Selecting among crystals of space group R3 by elastic constant C11

The aim here is to find which of 12 crystals of space group R3 has an elastic constant C11 of 327.65 GPa within 4.00 GPa, calculating the elastic constant C11 with rigid-ion Morse in LAMMPS for one candidate at a time. The following table gathers the volume per atom of the candidates, taken from earlier calculations.

| candidate | volume per atom (Å³) |
|---|---|
| MgZn3Si2Sn2O12 | 10.178 |
| ScAl3O6 | 9.217 |
| ZrTiCoNiO6 | 11.152 |
| LiAlSn2O6 | 10.555 |
| Mg2Zn2GeSn3O12 | 10.951 |
| BaFe2SnO6 | 12.211 |
| MnZnSn2O6 | 11.674 |
| MgZn5O6 | 11.700 |
| Mg3ZnSi2Sn2O12 | 10.276 |
| Mg4SiGeSn2O12 | 10.213 |
| TiNi2SnO6 | 10.814 |
| CrFe3O6 | 9.587 |

Since earlier results for crystals of space group R3 mostly pair a larger volume per atom with a lower elastic constant C11, candidates were chosen with this in mind. The first candidate is CrFe3O6, whose elastic constant C11 comes out as 386.90 GPa. To bring the value down, the search moves to a larger volume per atom and takes LiAlSn2O6 (10.555 Å³), which gives 315.07 GPa. A linear estimate based on the last two results suggests a volume per atom of about 10.385 Å³. The nearest remaining candidate is Mg3ZnSi2Sn2O12, at 10.276 Å³, with a result of 325.44 GPa. This is the crystal the search was looking for, so no further candidates were examined.